For LiAlO2 (P4_12_12), the thickness of a film with (001) faces is to be found at which the mean nearest-neighbour distance comes to 1.7395 Å ± 0.0010 Å. Each setting is calculated with rigid-ion Morse in LAMMPS 22 Jul 2025. We can perform runs at 4.7, 6.3, 7.8 and 9.4 Å, but at no other settings.

We begin at 9.4 Å, which yields 1.7456 Å. The value obtained at the extreme setting used first is too high. This leaves only the settings on one side to be examined, beginning with 6.3 Å, for which the calculation gives 1.7276 Å. Since the results at 6.3 Å and 9.4 Å bracket the target, 7.8 Å is chosen in between and yields 1.7400 Å. The deviation from the target is now within the tolerance. The search therefore ends after three runs.